This search goes through 13 crystals that contain nitrogen to find an effective hole mass of 0.77 mₑ, within 0.06 mₑ. We calculate the effective hole mass with TPSS in VASP 6.6.1 for one crystal at a time. PBEsol provides the relaxed crystal structures that these calculations start from.

The table below lists the band gap of every candidate, taken from earlier calculations.

| candidate | band gap (eV) |
|---|---|
| Y2ScGaN4 (R-3m) | 0.576 |
| Y3AlIn2N6 (P31m) | 0.733 |
| Y3ScGaInN6 (Cm) | 0.938 |
| MgZnSi2N4 (Pc) | 3.517 |
| Mg2SiSnN4 (I-4) | 2.141 |
| GaB3P2N2 (P3m1) | 0.602 |
| Y3Sc2InN6 (Cm) | 0.485 |
| Si4GeSnN8 (Pm) | 2.842 |
| Ca2TiGeN4 (I-4) | 3.002 |
| AlGaB2N4 (Cm) | 3.937 |
| Sc2GaN3 (I4/mmm) | 0.445 |
| Y2Al3In3N8 (R-3m) | 1.503 |
| Y3Ga2InN6 (Cm) | 1.622 |

The choice follows a trend from earlier results for crystals that contain nitrogen: those with a larger band gap mostly have a larger effective hole mass.

We begin with Mg2SiSnN4 and obtain 1.07 mₑ. Since the value is too high, we choose Y2Al3In3N8, with a smaller band gap of 1.503 eV. The calculation gives 0.74 mₑ. This crystal is therefore the one the search looks for.